Mean nearest-neighbour distance of ZrCu (Cm) as a function of biaxial strain in the (010) plane

Question: at which biaxial strain in the (010) plane does the mean nearest-neighbour distance of ZrCu (Cm) reach 2.6787 Å, within 0.0006 Å? We answer this with MACE-MPA-0 calculations in MACE. Runs are only possible at -3, -1.5, 0, +1.5 and +3 %.

At 0 %, the first calculation gives 2.6686 Å. The value is below the target. To find the direction, a second run is made at -3 %. The result is 2.6788 Å. The result falls within the tolerance. The search is done, with two runs in total. If exactly 2.6787 Å is needed, interpolation points to about -2.97 %.